## Finding the biaxial strain in the (0001) plane that gives MgAl2C2 (P-3m1) a target density

Using PBEsol in CP2K 2026.2, I searched for the biaxial strain in the (0001) plane that gives MgAl2C2 (P-3m1) a density of 3.008 g/cm³, within 0.008 g/cm³. I can give results for -1.2, 0, +1.2 and +2.4 % only, since these are the settings at which runs are possible.

My first run is at 0 % and yields 2.957 g/cm³.

Because stretching a crystal usually lowers its density and the current value is too low, the next setting to try is -1.2 %. It gives 3.013 g/cm³.

With this, the search is done. The result is within the tolerance, and it took two runs.